We want to find, among 15 crystals of four elements, one with a Debye temperature of 473.1 K (within 10.0 K). Each candidate is calculated in turn using PET-OMAD-S in UPET. For each candidate we already have the mean nearest-neighbour distance from earlier calculations:

```json
[
  {"candidate": "Al2In3Sb3P2 (Imm2)", "mean nearest-neighbour distance (Å)": 2.60},
  {"candidate": "Cd2HgSe2S (Imm2)", "mean nearest-neighbour distance (Å)": 2.59},
  {"candidate": "ZrAlWC (P-6m2)", "mean nearest-neighbour distance (Å)": 2.35},
  {"candidate": "AlGaIn4As6 (P3m1)", "mean nearest-neighbour distance (Å)": 2.56},
  {"candidate": "Nb4AlRuC2 (P-3m1)", "mean nearest-neighbour distance (Å)": 2.32},
  {"candidate": "Ga4SbAsP2 (Cm)", "mean nearest-neighbour distance (Å)": 2.40},
  {"candidate": "YScIn2N4 (P2/m)", "mean nearest-neighbour distance (Å)": 2.30},
  {"candidate": "Ga2In4As3N3 (P3m1)", "mean nearest-neighbour distance (Å)": 2.21},
  {"candidate": "Ti2NbW3N6 (P3m1)", "mean nearest-neighbour distance (Å)": 2.15},
  {"candidate": "Al7InSb7As (Cm)", "mean nearest-neighbour distance (Å)": 2.61},
  {"candidate": "Ga5AsP2N2 (R3m)", "mean nearest-neighbour distance (Å)": 2.13},
  {"candidate": "CdAg2SnS4 (Pmn2_1)", "mean nearest-neighbour distance (Å)": 2.45},
  {"candidate": "Cd2HgSeS2 (P3m1)", "mean nearest-neighbour distance (Å)": 2.55},
  {"candidate": "SiGeSn2N4 (Pmc2_1)", "mean nearest-neighbour distance (Å)": 1.90},
  {"candidate": "Y3ScPt4Sb4 (P-43m)", "mean nearest-neighbour distance (Å)": 2.78}
]
```

To choose the next candidate, it helps that for crystals of four elements a larger mean nearest-neighbour distance has mostly gone with a lower Debye temperature in earlier results. For the first calculation I took AlGaIn4As6. The result is 254.5 K. That falls short, so the next candidate is Ti2NbW3N6, with a smaller mean nearest-neighbour distance of 2.15 Å. Its result is 635.6 K. From a straight line through the two most recent results, the target should sit at a mean nearest-neighbour distance of about 2.32 Å. The best match left is Nb4AlRuC2 at 2.32 Å, giving 479.0 K. This crystal matches the target within tolerance, which ends the search.